The task is to find out at which pressure the mean nearest-neighbour distance of Al4GaBN6 (Cm) equals 1.7741 Å, within 0.0010 Å, using calculations with PBE in VASP. We can only run the calculations at the following settings: 0, 3, 6 and 9 GPa. Values in between are not available.

The calculation at 0 GPa comes first and gives 1.7963 Å. Our result is too high, so we need to move the setting. We know that pressure usually brings the atoms closer together. That points us to 3 GPa, which gives 1.7886 Å. A straight line through the last two runs reaches the target at about 8.6 GPa. The nearest setting available is 9 GPa, and it gives 1.7742 Å. Good, that lies within the tolerance of the target value. The search ends here.